## Tuning the phonon-limited electron mobility at 300 K in the strained plane of CdS (wurtzite) through the biaxial strain in the (0001) plane

The aim here is to find the biaxial strain in the (0001) plane at which CdS (wurtzite) has a phonon-limited electron mobility at 300 K in the strained plane of 373 cm²/(V s), to within 2 cm²/(V s), using r2SCAN in VASP. Mobilities combine HSE06 bands (VASP) with GGA electron–phonon couplings (Quantum ESPRESSO). Runs can be carried out at 0, +1.5, +3 and +4.5 % but not in between or beyond these settings.

The search begins at 0 %, with a result of 390 cm²/(V s).

With the first run already at an end of the range and its value too high, there was just one direction left to go. Moving that way to +1.5 % gave 374 cm²/(V s). Since this lies within the tolerance, no further runs are needed.